## Search among crystals that contain sulfur for a target band gap

Among 8 crystals that contain sulfur, a band gap of 0.939 eV, within 0.030 eV, is sought. Each candidate is calculated in turn with HSE06@PBE in GPAW. Structures were relaxed beforehand with PBE+D3(BJ). The candidates and their known mean atomic mass are as follows.

```
candidate         mean atomic mass (u)
ZrHf2Se2S4 (Cm)                  81.60
ZrHf3S8 (C2/m)                   73.60
ZrSeS (C2/m)                     67.42
WTeS (P6_3mc)                   114.50
HfSn3SeS7 (P3m1)                 69.83
Ga3InSe2S2 (Pm)                  68.26
GaInSeS (Cm)                     73.89
W2MoSe3S3 (Cm)                   88.52
```

The choice is guided by earlier results for crystals that contain sulfur: a higher mean atomic mass usually comes with a smaller band gap.

First candidate: ZrHf3S8. Its band gap comes out as 1.682 eV. This is too high, so the next candidate has a higher mean atomic mass: W2MoSe3S3, with 88.52 u. It gives 1.293 eV. Too high. Next is a crystal with a higher mean atomic mass: WTeS, at 114.50 u. It gives 0.874 eV. The search found no match. By the results and the search rule, the wanted crystal should have a mean atomic mass from 88.52 u to 114.50 u, and no untried candidate lies in that range. The closest result was 0.874 eV, for WTeS.